Among 17 crystals that contain aluminium, we are looking for one whose Debye temperature is 201 K, to within 10 K. Each candidate is calculated in turn with PET-OMAD-S in UPET 0.3.1. The table below lists the mean atomic mass of each candidate, which is already known.

```
candidate,structure,mean atomic mass (u)
Sc2AlInN4,R-3m,35.97
Al6Cu2Rh,P2/m,43.54
K2AlInTe4,I-42m,91.30
Al3Cu,Cu3Au type,36.12
Al3In3P2N4,P3m1,45.28
AlGaCu2Se4,I-4,67.46
AlIn4Sb5,I-4m2,109.51
HfAlAu2,Heusler,149.85
AlW,Cmmm,105.41
Al2InBSb2As2,Amm2,71.62
Al4Ga4P7N,Cm,38.60
AlGaBiAs,P3m1,95.15
AlNi,Pmmn,42.84
Al2InPt,P-3m1,90.97
Al3CoRh2,P-3m1,57.62
TaNbAl6,Amm2,54.47
Al7InSb2As2P4,Cm,51.31
```

Among crystals that contain aluminium, a higher mean atomic mass usually goes with a lower Debye temperature, according to earlier results. This helps us decide which candidate to try next.

The first candidate is AlGaCu2Se4, and its Debye temperature comes out at 272 K.

The result is above the target. We therefore move to a higher mean atomic mass and try Al2InPt (90.97 u), which gives 236 K.

Joining the last two results with a straight line points to a mean atomic mass of about 113.83 u. Among the remaining crystals, AlIn4Sb5 is closest with 109.51 u. It yields 202 K.

That makes this crystal the one we wanted, and the search is done.